The question was which of 13 crystals of space group I-4m2 came to a Debye temperature of 245.7 K, within 10.0 K. Candidates were calculated one after the other with PET-OMat-S+D3(BJ) in UPET.

Known from previous calculations, the mean nearest-neighbour distance of the candidates was as follows.

```
candidate	mean nearest-neighbour distance (Å)
GaIn2As3	2.565
Zn2HgTe2Se	2.600
Al2InAs2N	2.252
AlIn2As2P	2.513
Zn3TeSe2	2.494
ZnHg2Se3	2.571
ZnHg2Te3	2.744
Al2GaP2N	2.154
Al5Sb2P3	2.442
ZnHg2S3	2.453
In2AgAsTe2	2.707
Al2BAsP2	2.222
Zn5Te3Se2	2.540
```

Previous results for crystals of space group I-4m2 had shown that the Debye temperature was mostly lower where the mean nearest-neighbour distance was larger. This was used to pick candidates. The search began with Al2GaP2N. Result: 554.4 K. Result too high. Moved to a larger mean nearest-neighbour distance with ZnHg2Se3 (2.571 Å): 169.7 K. From a straight line through the last two points, the target lay at a mean nearest-neighbour distance of about 2.489 Å. Zn3TeSe2, at 2.494 Å, was the closest match left, and it gave 242.3 K. That matched the target of 245.7 K within the tolerance, and the search among crystals stopped here.